Search for the biaxial strain in the (0001) plane that gives GaAlN2 (P3m1) the wanted density

Calculations with PET-MAD-S 1.6+D3(BJ) (UPET) were used to establish which biaxial strain in the (0001) plane brings the density of GaAlN2 (P3m1) to 4.63 g/cm³, with a tolerance of 0.01 g/cm³. Only the settings 0, +0.8, +1.6 and +2.4 % were accessible in the calculations.

The first run, at 0 %, gives 4.79 g/cm³. So far the result is too high, and stretching a crystal usually lowers its density. The search therefore moves to +1.6 %, where the value is 4.68 g/cm³.

Joining the last two runs by a straight line gives an estimate of about +2.33 %, and the closest setting that can be used, +2.4 %, gives 4.63 g/cm³. Since this is within the tolerance, no further runs are needed, and the search is complete after three runs.